Using VASP 6.6.1 with PBE, we change the thickness of a film with (100) faces for YTiSi (P4/nmm) until its mean nearest-neighbour distance lies within 0.0030 Å of 2.6723 Å. Runs can be done only at 4, 6.1, 8.1 and 10.1 Å.

The first run, at 6.1 Å, gives 2.7159 Å. The value exceeds the target. To find the direction, a second run is made at 10.1 Å. It gives 2.7388 Å.

Wrong direction. The run at 4 Å, on the opposite side, gives 2.6707 Å. The result is close enough to 2.6723 Å, and the search ends here.